This search looks for the pressure that brings the volume per atom of SiPbAsP (R3m) to 20.3 Å³, to within 0.1 Å³, using LDA calculations in SIESTA. Runs are available only at the following settings: 0, 2, 4 and 8 GPa.

At 2 GPa, the first run yields 21.9 Å³. 4 GPa is chosen next because the value is too high and pressure lowers the volume per atom. The calculation returns 21.3 Å³. A straight line through the last two runs reaches the target at about 7.3 GPa. The nearest available setting is 8 GPa, which gives 20.3 Å³. That lies within the tolerance, which ends the search.